For Co2CuPtO4 (P2/c), the pressure is sought at which the volume per atom comes to 9.80 Å³ within 0.01 Å³. The runs use PBEsol in VASP. Calculations are available only at the following settings: 0, 2, 4 and 6 GPa.

Starting at 4 GPa, the value comes out as 9.71 Å³. The result is too low, and because pressure lowers the volume per atom, the next setting is 0 GPa. It yields 9.89 Å³. The last two runs, joined by a straight line, meet the target at about 2.0 GPa. The run at 2 GPa, the nearest available, gives 9.80 Å³. The target of 9.80 Å³ is thus met within the tolerance, and the search stops here.